Finding a crystal with a set density among crystals that contain ruthenium

Which of these 11 crystals that contain ruthenium has a density of 8.622 g/cm³, to within 0.300 g/cm³? We work through them one at a time with PET-OMAD-S in UPET.

For every candidate we already know the mean atomic mass. It is listed below.

```
candidate	structure	mean atomic mass (u)
TiRuTe	half-Heusler	92
Ti3Ta3Cu2Ru4	P-3m1	101
RuW3	P2/m	163
PdRu	R-3m	104
Al3Cu3Ru4	C2/m	68
AgRu	R-3m	104
La2AlRuO6	P4/mmm	50
TaRu	R-3m	141
Ru3MoGe4	R3	86
Ta2AgRu	I4/mmm	143
TiAlRu2	Heusler	69
```

Among crystals that contain ruthenium, a higher mean atomic mass mostly goes with a higher density, according to earlier results. This tells us where to look first. The first candidate is Ta2AgRu. Its density comes out as 14.823 g/cm³. To bring the value down we choose a lower mean atomic mass: Ru3MoGe4 has 86 u and gives 9.993 g/cm³. A straight line through the last two results puts the target at a mean atomic mass of about 70 u. Of the candidates left, TiAlRu2 comes nearest (69 u), and it gives 8.440 g/cm³. This is close enough to the target of 8.622 g/cm³, and the search ends with this crystal after three runs.